We sought the pressure at which the Fermi velocity of Ni2SeO (P4/mmm) reaches 4.73 ×10⁵ m/s, within 0.02 ×10⁵ m/s. The Fermi velocity was calculated with WC in FLEUR. We took the structures from earlier relaxations with PBEsol. Only 0, 2.5, 5 and 7.5 GPa are available as settings for the runs.

The run at 5 GPa gives 4.59 ×10⁵ m/s. Too low. The next run, at 7.5 GPa, shows which way to go: it gives 4.72 ×10⁵ m/s. The result is close enough to 4.73 ×10⁵ m/s, so no further runs were needed.